How a crystal with a target transverse speed of sound is picked out from crystals of space group Cmmm

The task is to find which of 13 crystals of space group Cmmm has a transverse speed of sound of 3.85 km/s, within 0.10 km/s. For this, the transverse speed of sound of one candidate after another is calculated with PET-OMat-S, using UPET.

Earlier calculations have provided the mean nearest-neighbour distance of all candidates. They are collected in the following table.

```json
[
  {"candidate": "ZrW", "mean nearest-neighbour distance (Å)": 2.883},
  {"candidate": "Cd2Co2N", "mean nearest-neighbour distance (Å)": 2.167},
  {"candidate": "TaNb2Ru9", "mean nearest-neighbour distance (Å)": 2.755},
  {"candidate": "MnCr5", "mean nearest-neighbour distance (Å)": 2.456},
  {"candidate": "MoSe2O9", "mean nearest-neighbour distance (Å)": 1.832},
  {"candidate": "Al6NiRh2Ru3", "mean nearest-neighbour distance (Å)": 2.568},
  {"candidate": "TaMo", "mean nearest-neighbour distance (Å)": 2.766},
  {"candidate": "MnFe3", "mean nearest-neighbour distance (Å)": 2.438},
  {"candidate": "LaCu2Pt3", "mean nearest-neighbour distance (Å)": 2.692},
  {"candidate": "Zr3HfN4", "mean nearest-neighbour distance (Å)": 2.272},
  {"candidate": "Ti6Co2NiW3", "mean nearest-neighbour distance (Å)": 2.645},
  {"candidate": "NiPtRu2", "mean nearest-neighbour distance (Å)": 2.643},
  {"candidate": "MnSiO4", "mean nearest-neighbour distance (Å)": 1.820}
]
```

In earlier results for crystals of space group Cmmm, crystals with a larger mean nearest-neighbour distance mostly showed a lower transverse speed of sound. Candidates are therefore picked with this trend in mind. First, TaNb2Ru9 is calculated, and a value of 3.11 km/s is found. The result lies below the target. For this reason Al6NiRh2Ru3 is taken next, as its mean nearest-neighbour distance is smaller (2.568 Å). A value of 3.65 km/s is obtained. A straight line through the last two results puts the target at a mean nearest-neighbour distance of about 2.499 Å. Of the remaining candidates, MnCr5 comes nearest, with 2.456 Å, and gives 3.86 km/s. The crystal that was sought has thus been found.